Using PBEsol in VASP, runs at several settings of the biaxial strain in the (0001) plane are made until the maximum atomic spin moment of Ti6CrAlC4 (P-6m2) lies within 0.01 μB of 2.50 μB. The structures used here had been relaxed with PBE in a previous step. The available settings are limited to -0.5, 0, +0.5 and +1 %.

At 0 %, the first run yields 2.53 μB. This is too high, and one run does not show in which direction to go, so a second run is made at +1 %. It gives 2.59 μB. The last two runs, joined by a straight line, point to about -0.50 %. At -0.5 %, the nearest available setting, the result is 2.50 μB. With this result inside the tolerance, the search is complete after three runs.